Using PET-OMat-S in UPET, the change in volume per atom is calculated for one candidate after another, in order to find which of 12 lanthanum-doped crystals reaches 3.81 % within 0.10 %. For each candidate, the distance to the site's neighbours has already been calculated. The values are as follows.

| candidate | crystal structure | defect | mean distance to neighbours (Å) |
|---|---|---|---|
| CaClF | P6_3/mmc | La-doped, cell of 24 atoms | 2.38 |
| BaMg2 | P6_3/mmc | La-doped, cell of 36 atoms | 3.82 |
| Sc2AlGaO6 | R3 | La-doped, cell of 40 atoms | 2.42 |
| SrHfO3 | I4/mcm | La-doped, cell of 30 atoms | 2.69 |
| GdBi2IO4 | P4/mmm | La-doped, cell of 32 atoms | 2.51 |
| BaH2 | Pnma | La-doped, cell of 24 atoms | 2.52 |
| Ba2ZrSnO6 | P4/mmm | La-doped, cell of 40 atoms | 2.29 |
| ThTc2Si2 | I4/mmm | La-doped, +1.6% biaxial strain in the (001) plane, cell of 25 atoms | 3.32 |
| Ba2TiNbO6 | P4/mmm | La-doped, cell of 30 atoms | 2.85 |
| SrTiO3 | cubic perovskite | La-doped, cell of 40 atoms | 2.74 |
| Y | hcp | La-doped, cell of 36 atoms | 3.63 |
| Ba3NaRu2O9 | P6_3/mmc | La-doped, cell of 30 atoms | 2.91 |

Among lanthanum-doped crystals, the change in volume per atom has in earlier results mostly fallen as the distance to the site's neighbours rises, and the search is guided accordingly. The search begins with La-doped BaMg2. Its change in volume per atom is calculated to be -1.61 %. To raise the result, the search moves to a smaller distance to the site's neighbours: La-doped CaClF, with 2.38 Å, gives 1.43 %. Since the value is too low, a candidate with a smaller distance to the site's neighbours is chosen, namely La-doped Ba2ZrSnO6 (2.29 Å). The calculation gives 3.81 %. This crystal therefore satisfies the condition, and the search ends after three runs.